Screening crystals that contain oxygen by exciton binding energy

The aim is to find which of 11 crystals that contain oxygen has an exciton binding energy of 0.577 eV to within 0.050 eV. Candidates are taken one at a time and calculated with HSE06+BSE in VASP 6.6.1. Structural relaxation was done beforehand with HSE06. From earlier calculations, the refractive index at 589 nm with excitons of each candidate is already known. The values are listed below.

| candidate | structure | refractive index at 589 nm, with excitons |
|---|---|---|
| Li2CO3 | P6_3/mcm | 1.7 |
| ZnO2 | Pa-3 | 1.9 |
| ZrSiO4 | F-43m | 1.6 |
| KLi7O4 | P-43m | 1.8 |
| BiFeO3 | R3c | 2.7 |
| GeO2 | I-42d | 1.7 |
| SrZrO3 | I4/mcm | 2.2 |
| SrNbNO2 | P4mm | 2.3 |
| SiO2 | C2/m | 1.8 |
| KNbO3 | P4mm | 2.4 |
| CaTiO3 | I4/mcm | 2.5 |

In crystals that contain oxygen, as earlier results show, the exciton binding energy mostly decreases as the refractive index at 589 nm with excitons becomes higher. This served as our guide in the search.

1. Our first candidate, SrNbNO2, gives an exciton binding energy of 0.419 eV.
2. Too low, so we move to a lower refractive index at 589 nm with excitons. The candidate ZnO2 has 1.9 and gives 1.061 eV.
3. The next candidate is chosen with a straight line through the last two results, which meets the target at a refractive index at 589 nm with excitons of about 2.2. This is closest to SrZrO3 (2.2), which gives 0.557 eV.

This is within the tolerance of the target value, so this crystal is the one we wanted and no further candidates need to be checked.